The question is at which biaxial strain in the (11-20) plane the minimum direct gap of Al5GaN6 (P31m) reaches 3.76 eV, within 0.02 eV. We answer it with PBE calculations in ABINIT 10.8.3. Any run has to use one of -2, -1, 0, +1 and +2 %. Settings in between are not available.

The first run, at 0 %, gives 3.63 eV. That is too low. One run does not tell us which way to go, so we try −2 % next and get 3.77 eV. The result matches 3.76 eV within the tolerance, which ends the search after two runs. If we interpolate, the exact value 3.76 eV falls at roughly −1.86 %.